Crystals of the Cu3Au type: selection by Fermi velocity

Among 11 crystals of the Cu3Au type, one is sought whose Fermi velocity lies within 0.300 ×10⁵ m/s of 9.226 ×10⁵ m/s. The Fermi velocity is obtained candidate by candidate from LDA calculations in Quantum ESPRESSO 7.5.

The following table gives, for each candidate, the volume per atom as found in earlier calculations.

| candidate | volume per atom (Å³) |
|---|---|
| LiAl3 | 15.53 |
| CuAu3 | 15.21 |
| AgAu3 | 16.38 |
| Ni3Sn | 12.04 |
| TiIr3 | 13.82 |
| Ni3Ge | 10.61 |
| Co3Ni | 10.04 |
| LiPt3 | 13.69 |
| MnPd3 | 13.84 |
| TiPd3 | 14.12 |
| Ni3Si | 10.08 |

In earlier results for crystals of the Cu3Au type, those with a larger volume per atom have mostly shown a higher Fermi velocity. The search makes use of this.

1. For Ni3Si, the first candidate, the Fermi velocity comes out at 1.550 ×10⁵ m/s.
2. The result falls short of the target. The next candidate is therefore CuAu3, whose volume per atom is larger at 15.21 Å³, and it yields 8.166 ×10⁵ m/s.
3. The straight line through the two most recent results meets the target at a volume per atom of about 16.03 Å³. Nearest of the rest is AgAu3, at 16.38 Å³, with a result of 9.415 ×10⁵ m/s.

With the target of 9.226 ×10⁵ m/s met within the tolerance, the search ends here, after three runs, with this crystal.